The goal is a minimum direct gap of 2.090 eV, to within 0.100 eV, among 11 films with (110) faces. Candidates are calculated one after another with LDA in the unnamed plane-wave code.

Table: mean nearest-neighbour distance of each candidate, from earlier calculations.

```
candidate      crystal structure                     film  mean nearest-neighbour distance (Å)
In3Sb2As(110)                  –  14 Å, As at the surface                                2.710
SiO2(110)                 rutile                    8.9 Å                                1.720
SiS2(110)                  I-42d                    5.7 Å                                2.038
AlN(110)             zinc blende                   18.5 Å                                1.856
GaSb(110)            zinc blende                   17.1 Å                                2.611
Ga2SbAs(110)                   –   9 Å, As at the surface                                2.495
CaF2(110)               fluorite                    9.4 Å                                2.255
PbTe(110)              rock salt                   18.1 Å                                3.059
In4Se3(110)                 Pnnm                    9.3 Å                                2.698
BN(110)              zinc blende                    3.8 Å                                1.471
K3Sb(110)                  Fm-3m                   14.5 Å                                3.431
```

Among films with (110) faces, a larger mean nearest-neighbour distance has mostly gone with a smaller minimum direct gap in earlier results, and the search uses this. Starting with Ga2SbAs(110), the minimum direct gap comes out at 0.663 eV. The value falls short of the target, so the next candidate has a smaller mean nearest-neighbour distance. SiS2(110), at 2.038 Å, gives 2.079 eV. That is the crystal sought. Search complete after two runs.